### Search among crystals that contain silicon for a target mean nearest-neighbour distance

This section searches 10 crystals that contain silicon for a mean nearest-neighbour distance of 2.6399 Å, within 0.0200 Å. Calculations are done individually with UPET, using PET-OMAD-S.

For all candidates the mean atomic mass is available in advance:

| candidate | structure | mean atomic mass (u) |
|---|---|---|
| CrSi2 | P6_422 | 36.1 |
| Hf2TiIrSi4 | Pm | 88.7 |
| W2SiC | P4/mmm | 101.9 |
| NbVSi | P3m1 | 57.3 |
| Ag2HgSiTe4 | I-42m | 119.4 |
| PdPt3SiGe3 | Pm | 117.2 |
| TaW3Si8 | Cmmm | 79.8 |
| AgAuHgSiTe4 | I-4 | 130.5 |
| Si4GeSn2PbC4 | Cm | 56.5 |
| Si2GeSnC2 | Imm2 | 45.3 |

Earlier results show that mean nearest-neighbour distances of crystals that contain silicon mostly rise with their mean atomic masses. The choice of candidates follows this. Si4GeSn2PbC4 is calculated first and gives 2.0605 Å. Too low. Moving to a higher mean atomic mass, the next run is AgAuHgSiTe4 (mean atomic mass 130.5 u), with a result of 2.6342 Å. This meets the target of 2.6399 Å, so the search ends with this crystal after two runs.